The question considered is which share of In replaced by Al brings the density of InAs (zinc blende) to 5.174 g/cm³, with a tolerance of 0.090 g/cm³. It is answered by LDA calculations in GPAW. Results exist for the settings 0, 25, 50, 75 and 100 % only. Intermediate settings were not computed.

The run at 100 %, the first of the series, gives 3.780 g/cm³. A value that is too low at the outermost setting leaves only one direction open. This was the outcome of the first run, and the search continued with 50 %, which gave 4.911 g/cm³. Continuing in the same direction, the calculation at 25 % gives 5.377 g/cm³. For this entry no available setting is accepted. The target, 5.174 g/cm³, falls between the results at 25 % and 50 %, two neighbouring settings, and neither is within the tolerance. The closest value, 5.377 g/cm³, comes from 25 %. On a straight line between the two results the target corresponds to about 36 %.